### Search for a target minimum optical phonon frequency among crystals of space group P3m1

A crystal with a minimum optical phonon frequency of 27.8 cm⁻¹ within 5.0 cm⁻¹ is sought among 14 crystals of space group P3m1. The calculations, performed one candidate at a time, employ PET-OMat-S in UPET 0.3.1. The following table gives the bulk modulus of the candidates, taken from previous calculations.

| candidate | bulk modulus (GPa) |
|---|---|
| NbVN | 225.0 |
| TiV3Al2C2 | 151.8 |
| MgSnPbS3 | 57.8 |
| ZnCdHgS3 | 55.1 |
| In4Au3Sn2 | 43.1 |
| InSiCN | 156.6 |
| NiPdTeSe | 100.9 |
| HfNb2CN2 | 265.9 |
| CrW3CN3 | 340.8 |
| Al2BSbAs2 | 65.5 |
| Co3Ni4Ge4 | 166.1 |
| NbVC | 207.1 |
| VSnBC | 89.5 |
| HfTiVN3 | 237.8 |

For crystals of space group P3m1, prior data suggest that the bulk modulus and the minimum optical phonon frequency rise together: a higher bulk modulus mostly coincides with a higher minimum optical phonon frequency. This relation is used to guide the search.

The initial candidate, TiV3Al2C2, returns a minimum optical phonon frequency of 100.8 cm⁻¹.

The value lies above the target. The next candidate, In4Au3Sn2, has a lower bulk modulus of 43.1 GPa and gives 27.5 cm⁻¹.

This crystal is therefore the one sought, and the search ends after two runs.